### Adjustment of thickness of a film with (11-20) faces to reach the required minimum direct gap of GaInF6 (R-3)

The task was to find the thickness of a film with (11-20) faces at which the minimum direct gap of GaInF6 (R-3) reached 4.085 eV, within 0.030 eV. This was determined with r2SCAN calculations in the unnamed code. The calculations could be set up at 5.2, 7.8, 10.3 and 12.9 Å and at no other settings.

A first calculation at 10.3 Å returned 4.200 eV. This was too high. With only one run, the direction was not yet known, so a second run was made at 5.2 Å. It gave 4.675 eV. The last step went the wrong way, so the next run was at 12.9 Å, on the other side. It gave 4.091 eV. The result met the target of 4.085 eV within the tolerance, so no further runs were made.